Using PET-OMat-S in UPET, I calculate the Debye temperature of 11 crystals of space group P3m1 one at a time until one gives 286 K within 10 K. The mean nearest-neighbour distance of each candidate is known from earlier calculations and is listed below.

```
candidate  mean nearest-neighbour distance (Å)
NiPdBiSb                                 2.672
Hg3TeSe2                                 2.737
Ca2MgCdO4                                2.182
Cr4MoAs4C                                2.350
AlCuPt2                                  2.579
TiInAs2                                  2.562
MnFeCo9Pt                                2.513
TiCrWN3                                  2.092
AgRhIr2                                  2.710
Cd3SeS2                                  2.588
NbW3CN3                                  2.185
```

I chose candidates with this in mind: among crystals of space group P3m1, earlier results show that the Debye temperature is mostly lower where the mean nearest-neighbour distance is larger.

1. The first candidate is TiCrWN3, with a Debye temperature of 493 K.
2. The result is too high. I move to a larger mean nearest-neighbour distance and try Cr4MoAs4C (2.350 Å), which gives 495 K.
3. The result for Cr4MoAs4C moved away from the target, against the rule of thumb, so the mean nearest-neighbour distance is not all that counts. I continue the search. Since the value is above the target, I choose NiPdBiSb, whose mean nearest-neighbour distance is larger at 2.672 Å. Its result is 203 K.
4. The last two results, joined by a straight line, suggest a mean nearest-neighbour distance of about 2.580 Å. I take AlCuPt2 (2.579 Å) as the nearest candidate left and get 279 K.

With this result, the search is complete. This is the crystal I was after.